## Pressure as a route to a target minimum optical phonon frequency in FeNi (P4/mmm)

Calculations with EAM in LAMMPS are used to find the pressure at which FeNi (P4/mmm) has a minimum optical phonon frequency of 409.06 cm⁻¹. A deviation of up to 2.00 cm⁻¹ is accepted. The search is limited to the settings 0, 5, 10 and 15 GPa, since runs are possible there and nowhere else.

The first setting is 0 GPa, and it gives 376.33 cm⁻¹.

The first result, from a setting at the edge of the range, falls short of the target. What is left lies on one side of that setting. The run with 10 GPa follows, and its result is 408.98 cm⁻¹.

This is within the tolerance, and the search ends after two runs.